The question is simple to state: what biaxial strain in the (0001) plane gives TiWN (P31m) a volume per atom of 12.16 Å³, to within 0.03 Å³? Calculations with PET-MAD-S 1.6 in UPET provide the answer. For this question, I am limited to -2.4, -1.2, 0, +1.2 and +2.4 %.

I start with a run at -1.2 % and obtain 11.89 Å³.

My result is too low at this point. Since stretching a crystal usually gives it more volume, the next setting should be +1.2 %. It gives 12.16 Å³. The result is close enough to the target, so I end the search after two runs.